### Searching crystals of space group P6_3mc for a target volume per atom

Target: a volume per atom of 22.941 Å³, within 0.800 Å³. The candidates are 14 crystals of space group P6_3mc. Their volume per atom is calculated one by one with PET-OMat-S in UPET. Each candidate's mean atomic mass is given in the following table.

| candidate | mean atomic mass (u) |
|---|---|
| LiFeN | 26 |
| AlGa2Sb3 | 89 |
| NaSnP | 58 |
| MgHgSe2 | 96 |
| VSiC2 | 26 |
| Ga4SbAs3 | 78 |
| AlGa2Bi3 | 132 |
| Al3InN4 | 31 |
| NbNiGe | 75 |
| Al4As3P | 45 |
| TiTaAlC | 67 |
| AlGa2As3 | 65 |
| MoN | 55 |
| TiNbC2 | 41 |

Among crystals of space group P6_3mc, a higher mean atomic mass mostly goes with a larger volume per atom. Earlier results show this. The choice of candidate follows from it.

1. First candidate: NaSnP. The calculation gives 26.223 Å³.
2. That is too high. The next candidate has a lower mean atomic mass. It is Al4As3P, with a mean atomic mass of 45 u. It gives 22.823 Å³.

That is the crystal looked for. No further candidates are needed.